Notes on biaxial strain in the (0001) plane and the target band gap of BN (P6_3/mmc)

Question: at which biaxial strain in the (0001) plane does the band gap of BN (P6_3/mmc) reach 4.74 eV, within 0.01 eV? Calculations with HSE06@PBE in GPAW are used to find out. The crystal structures were relaxed beforehand with rev-vdW-DF2. Calculations are limited to -0.75, 0, +0.75 and +1.5 %.

At 0 % the result is 4.81 eV. Since the value is too high and the trend is unknown, a test run follows at −0.75 %: 4.87 eV. The last two runs, joined by a straight line, put the target near +0.87 %. Next is +0.75 %, the nearest available, with 4.75 eV. Close enough to 4.74 eV. Stopped after three runs.